**Search for the share of C replaced by N that sets the mean nearest-neighbour distance of NbC (rock salt)**

For NbC (rock salt), the share of C replaced by N is sought at which the mean nearest-neighbour distance equals 2.2312 Å to within 0.0020 Å. Each run uses r2SCAN in the unnamed code. Calculations are available only at 0, 25, 50, 75 and 100 %.

A first calculation at 0 % gives 2.2411 Å. The value from the first run, at the end of the range, is too high. The search therefore continues on the one remaining side with 50 %, which yields 2.2205 Å. A straight line through the two latest runs meets the target at roughly 24 %. The next run is therefore at 25 %, the nearest available setting, giving 2.2316 Å. With this result inside the tolerance, the search is complete after three runs.